**Target band gap for MgSiO3 (Pnma): search over the strain along [100] under uniaxial stress**

This section finds the strain along [100] under uniaxial stress that gives MgSiO3 (Pnma) a band gap of 5.95 eV. The tolerance is 0.01 eV. PW91 calculations in FLEUR are used. Before these calculations, all structures had been relaxed with PBEsol. The available settings are -0.75, 0, +0.75 and +1.5 %. No other settings can be run.

A first calculation at +1.5 % yields 5.65 eV.

The starting setting was at the edge of the range, and its value is too low. So the search can only move one way. Next is 0 %, with a result of 5.85 eV.

Drawing a straight line through the last two results gives about -0.75 %. At -0.75 %, the nearest setting, the result is 5.95 eV.

The target is met within the tolerance, and the search is complete.

All runs described above are listed here in order.

```
strain (%)	band gap (eV)
1.5	5.65
0	5.85
-0.75	5.95
```